## A target band gap among single layers that contain iodine

Which of 11 single layers that contain iodine has a band gap of 4.11 eV, within 0.10 eV? Candidates are calculated one at a time, using PBE in GPAW.

Each candidate has a mean nearest-neighbour distance from earlier calculations. These are listed below.

| candidate | mean nearest-neighbour distance (Å) |
|---|---|
| Ge2IN | 2.2019 |
| In2ICl | 3.0106 |
| KI | 3.5275 |
| CoICl | 2.4554 |
| Y4C4IBr3 | 2.2001 |
| InI3 | 2.9617 |
| Mg4I5Br3 | 2.8099 |
| BiSbI6 | 3.0680 |
| CuAgI2 | 2.7191 |
| FeI2 | 2.8325 |
| InTlI2 | 3.2809 |

For single layers that contain iodine, mean nearest-neighbour distance and band gap tend to rise together. Earlier results show a larger mean nearest-neighbour distance mostly paired with a larger band gap. This steers the choice. Candidate one is InI3. Result: 1.88 eV. This undershoots. The search turns to KI, whose mean nearest-neighbour distance is larger at 3.5275 Å. The result is 4.06 eV. This is the crystal sought. The search ends.